### Tuning the volume per atom of Ga (Cmce) by strain along [010] under uniaxial stress

Using LDA in SIESTA, we look for the strain along [010] under uniaxial stress at which the volume per atom of Ga (Cmce) comes to 18.52 Å³, with a tolerance of 0.02 Å³. Only the settings -2, -1, 0, +1 and +2 % are open to us for calculations.

We begin with a run at 0 %, which gives 18.66 Å³.

The current value is too high, and stretching a crystal usually gives it more volume. The next setting is therefore −2 %. It returns 18.52 Å³.

This meets the target of 18.52 Å³ within the tolerance, and the search finishes after two runs.